### Looking through crystals of four elements for a target value of mean nearest-neighbour distance

Using Quantum ESPRESSO 7.5 with PBEsol, candidates among 16 crystals of four elements are calculated one by one until one has a mean nearest-neighbour distance of 2.58 Å, within 0.03 Å.

Listed below is the mean atomic mass of every candidate, known in advance.

\begin{tabular}{lrr}
\hline
candidate & structure & mean atomic mass (u) \\
\hline
AlGa4InP6 & P3m1 & 50.54 \\
Zn4CdSe3S2 & I-4m2 & 67.50 \\
LaRu3SiGe & P-6c2 & 90.47 \\
Sc4AlInN6 & Cm & 33.81 \\
Ta2W3MoC6 & Cm & 90.12 \\
VCrB7C & Pm & 19.06 \\
Ca2HfVO6 & P4/mmm & 40.56 \\
Ti2SnPb3O9 & Pmm2 & 65.34 \\
Zn3Cd3Te5S & P3m1 & 100.29 \\
TaWCN & P4/mmm & 97.70 \\
La4Te2SO3 & C222 & 89.09 \\
HfGeN2O & I4mm & 59.03 \\
InBTeF4 & F-43m & 47.03 \\
AlBSbN & Pmm2 & 43.39 \\
Ba3Sr3Zn2N6 & P-6 & 63.55 \\
HfTiMo2Si4 & Pm & 66.32 \\
\hline
\end{tabular}

Earlier results for crystals of four elements show that those with a higher mean atomic mass mostly have a larger mean nearest-neighbour distance. This guides the choice.

Starting with Ba3Sr3Zn2N6, the mean nearest-neighbour distance comes out at 2.23 Å.

To bring the value up, LaRu3SiGe is chosen (mean atomic mass 90.47 u, higher). Result: 2.57 Å.

This is the crystal that was looked for, so the search stops here.